**The biaxial strain in its plane required for a target ionisation energy in Bi3SbTe6 (single layer)**

At which biaxial strain in its plane does Bi3SbTe6 (single layer) attain an ionisation energy of 5.234 eV, to within 0.020 eV? This was determined from PBEsol calculations performed with GPAW. Calculations are available only at the following settings: -3, -1.5, 0, +1.5 and +3 %.

The first setting, +1.5 %, gives a value of 5.317 eV.

The result is too high. Because one run does not reveal the trend, a further calculation at +3 % was carried out, giving 5.398 eV.

A straight line through the last two runs reaches the target at about 0.0 %. The nearest available setting, 0 %, gives 5.230 eV.

With the target of 5.234 eV reproduced within the tolerance, the search is complete.

The table below summarizes all runs described above, in chronological order.

| strain (%) | ionisation energy (eV) |
|---|---|
| 1.5 | 5.317 |
| 3 | 5.398 |
| 0 | 5.230 |